Which biaxial strain in the (0001) plane brings the density of CaMg2Sb2 (P-3m1) to 3.981 g/cm³? We accept results within 0.008 g/cm³. Each run is done with GPAW 26.7.0 at the LDA level. The list of possible settings is fixed: 0, +1, +2 and +3 %. Runs at other settings are not possible.

Starting point: 0 %. This gives 4.134 g/cm³. The search stands at a value that is too high. It is known that stretching a crystal usually lowers its density. Following that, the next setting is +2 %. It gives 4.027 g/cm³. The last two runs suggest, by a straight line, a setting of about +2.9 %. The closest we can use is +3 %. It gives 3.977 g/cm³. This value is close enough to the target of 3.981 g/cm³. The search took three runs.